Reaching a set density in ZnSiN2 (R3m) by changing the biaxial strain in the (0001) plane

The question is at which biaxial strain in the (0001) plane the density of ZnSiN2 (R3m) reaches 4.76 g/cm³, within 0.01 g/cm³. We answer it with PBE calculations in VASP 6.6.1. The available runs are at -3, -2, -1 and 0 % only.

The first run, at 0 %, gives 4.68 g/cm³. We are too low at the moment. We know that stretching a crystal usually lowers its density. That points to −2 %, which gives 4.82 g/cm³. A straight line through the last two runs reaches the target at about −1.1 %. The nearest available setting is −1 %, and it gives 4.75 g/cm³. That is inside the tolerance. No further runs are needed.